### Matching a target electron affinity within films that contain zinc

We ask which of 10 films that contain zinc has an electron affinity of 3.3 eV, within 0.1 eV, and calculate the electron affinity one candidate at a time with PW91 in VASP 6.6.1. The structures come from a prior relaxation with PBEsol. Each candidate already has a calculated band gap, shown in the table.

| candidate | crystal structure | film | band gap (eV) |
|---|---|---|---|
| Zn2HgTe2Se(11-20) | P3m1 | 8.6 Å | 1.293 |
| ZnTe(110) | zinc blende | 15.0 Å | 1.664 |
| ZnCdTe2(110) | I-42d | 6.7 Å | 1.638 |
| HgZnTe2(11-20) | R3m | 8.9 Å | 1.129 |
| ZnCdSeS(11-20) | R3m | 8.1 Å | 1.834 |
| ZnO(10-10) | wurtzite | 11.2 Å | 0.936 |
| ZnCdSe2(11-20) | P3m1 | 6.2 Å | 1.975 |
| TiZnO3(0001) | R-3 | 4.6 Å | 2.740 |
| MgZnTe2(11-20) | R3m | 4.4 Å | 2.623 |
| ZnHgSeS(11-20) | P3m1 | 6.0 Å | 1.621 |

Earlier work on films that contain zinc shows the electron affinity mostly falling as the band gap rises, so candidates with a larger band gap are expected to have a smaller electron affinity.

Our first calculation, on ZnO(10-10), returns 4.9 eV. Since the value lies above the target, we choose a larger band gap and calculate TiZnO3(0001) (2.740 eV), which gives 3.3 eV. The search therefore ends with this crystal after two runs.